Which of 9 crystals that contain copper has a formation energy of -0.19 eV/atom, to within 0.04 eV/atom? To answer this, candidates are calculated one after another with PBEsol, using VASP 6.6.1. For each candidate, the mean nearest-neighbour distance has been determined in earlier calculations. These values are as follows.

| candidate | structure | mean nearest-neighbour distance (Å) |
|---|---|---|
| MnCuPt | P3m1 | 2.586 |
| InCuAgPt | Pmmm | 2.770 |
| Al4CuRu | P4/mmm | 2.517 |
| CoCu4Ru | P4/mmm | 2.400 |
| Cu3Sn4O12 | Im-3 | 1.914 |
| RbCu4S3 | P4/mmm | 2.435 |
| CdCu2SiO4 | P-3m1 | 1.886 |
| CoNi2Cu6Pt3 | Pmm2 | 2.539 |
| Al5Ni4Cu | P4/m | 2.481 |

Within crystals that contain copper, earlier results suggest that the formation energy is mostly higher where the mean nearest-neighbour distance is larger. The candidates are chosen with this in mind. The search started from Cu3Sn4O12, for which the calculated formation energy is -1.26 eV/atom. Since the value falls short of the target, the next candidate was chosen with a larger mean nearest-neighbour distance. This is Al5Ni4Cu, at 2.481 Å, and the result was -0.60 eV/atom. As the value is too low, the search moved to a larger mean nearest-neighbour distance, taking InCuAgPt (2.770 Å). The outcome was -0.17 eV/atom. This crystal is therefore the one sought, and the search is concluded after three runs.